# Adjusting the pressure of PbSe (rock salt) by uniaxial strain along z

At which uniaxial strain along z does PbSe (rock salt) attain a pressure of 1.15 GPa, within a tolerance of 0.08 GPa? Calculations with r2SCAN in the unnamed code are used to answer this. The set of admissible settings is restricted to -3, -2.5, -2, -1.5, -1 and −0.5 %.

The search begins at −3 %, where the result is 1.81 GPa. The present value is too high. As stretching a crystal lowers the pressure in it, the appropriate next setting is −1.5 %. The calculation at this setting gives 0.83 GPa. From the last two points, a linear estimate puts the target at roughly −1.99 %. Using −2 %, the nearest available setting, the calculation gives 1.14 GPa. The result matches the target within the tolerance, and the workflow stops after three runs.